# Finding a target density among crystals of space group P-3m1 that contain copper

This search looked among 9 crystals of space group P-3m1 that contain copper for one with a density of 4.75 g/cm³, within 0.30 g/cm³. Candidates were calculated one after another using LDA in Quantum ESPRESSO 7.5.

The mean atomic mass was available for all candidates before the search and is shown in the following table.

```
candidate  mean atomic mass (u)
MnCu2                        61
ScAlCu2O4                    33
ScInCu2O4                    44
Al3Cu2                       42
ScGaCu2O4                    38
CuAg5Sn6                    110
InCu2Au                     110
Cu3Pt2                      116
CuAu5Sn6                    147
```

In earlier results for crystals of space group P-3m1 that contain copper, those with a higher mean atomic mass mostly also had a higher density, and this trend guided the search. The first calculation, for ScGaCu2O4, gave a density of 5.59 g/cm³. Being too high, this pointed to a crystal with a lower mean atomic mass. The choice was ScAlCu2O4, with 33 u, and it gave 5.01 g/cm³. With this, the crystal matching 4.75 g/cm³ had been found, after two runs.